### Which of the crystals of space group P3m1 has the minimum optical phonon frequency we need

My goal was to find, among 10 crystals of space group P3m1, one whose minimum optical phonon frequency comes to 122 cm⁻¹ within 4 cm⁻¹. I ran r2SCAN calculations in the unnamed code for one candidate at a time.

For each candidate, the bulk modulus is known from calculations done before:

```
candidate   bulk modulus (GPa)
ScIn3N4                 142.27
Al3SbAs2                 67.10
Ga3InSb4                 48.07
CdHgTeSe                 44.23
Ge11Sn                   66.24
HfMoSi                  151.29
BeCd5Se3S3               58.07
Hf2NbC2N                269.61
ZrWN                    245.27
GaIn5SbAs5               55.24
```

For crystals of space group P3m1, previous results suggest that a higher bulk modulus tends to mean a higher minimum optical phonon frequency, and I picked candidates accordingly. I began with ScIn3N4 and found a minimum optical phonon frequency of 68 cm⁻¹. As the last result was too low, the search moved to a higher bulk modulus and took ZrWN (245.27 GPa), giving 123 cm⁻¹. That makes this the crystal I was after, matching 122 cm⁻¹ closely enough.